Adjusting thickness of a hydrogen-capped film with (110) faces to reach a target electron affinity for SiC (zinc blende)

Question: at which thickness of a hydrogen-capped film with (110) faces does the electron affinity of SiC (zinc blende) reach 3.13 eV, within 0.04 eV? Answered with PBE calculations in GPAW. The available settings are 6.2, 9.2, 12.3 and 15.4 Å, and no runs can be made at other values.

At 15.4 Å the calculation gives 3.26 eV. First run at an extreme setting: the value is too high. All remaining settings lie on one side of it. Next is 12.3 Å, with a result of 3.13 eV. This meets the target within the tolerance, and no further runs are needed.